The question is which of 11 crystals of space group Imm2 that contain carbon has a Debye temperature of 475.0 K, to within 6.0 K. We answer it with SevenNet-0 calculations in SevenNet, one candidate at a time. The table collects the mean atomic mass of the candidates, which we know before starting.

| candidate | mean atomic mass (u) |
|---|---|
| Hf2Ti2NbC4N | 60.77 |
| Hf2Ti2NbC3N2 | 60.97 |
| Nb2CN | 52.96 |
| Hf2Ti2NbC5 | 60.57 |
| Hf2SiC | 99.27 |
| Ti2Mo2CN | 52.28 |
| HfTi2CN2 | 52.37 |
| TaNbC2 | 74.47 |
| Hf2Ti2NbC2N3 | 61.17 |
| Nb2CO | 53.46 |
| SiC | 20.05 |

For crystals of space group Imm2 that contain carbon, earlier results link a higher mean atomic mass to a lower Debye temperature in most cases, which directs the search.

For SiC, the first candidate, we obtain a Debye temperature of 795.5 K. This is too high, so we turn to a crystal with a higher mean atomic mass: TaNbC2, with 74.47 u, gives 473.1 K. This crystal is the one sought, and the search ends.